Here is a search problem. For VMnAl2B2 (Amm2), at which biaxial strain in the (001) plane does the maximum atomic spin moment come to 0.94 μB within 0.02 μB? The runs use PBEsol in Quantum ESPRESSO. Keep in mind that results can be obtained for -1, 0, +1 and +2 % only, so those are the settings we can check.

We start at 0 %. The result is 0.78 μB.

Too low so far. To see which way the value moves, we make a second run at -1 %, which gives 0.69 μB.

A linear estimate from the last two runs puts the target at roughly +1.8 %. The nearest setting we can use is +2 %, which gives 1.07 μB.

From the last two results, a straight line suggests about +1.0 %. So we try +1 %, the nearest available setting. The result is 0.93 μB.

That is close enough to the target of 0.94 μB, and we can stop.

For reference, here are all the runs from this exercise, in the order they were carried out.

<table>
<tr><th>strain (%)</th><th>max. spin moment of an atom (μB)</th></tr>
<tr><td>0</td><td>0.78</td></tr>
<tr><td>-1</td><td>0.69</td></tr>
<tr><td>2</td><td>1.07</td></tr>
<tr><td>1</td><td>0.93</td></tr>
</table>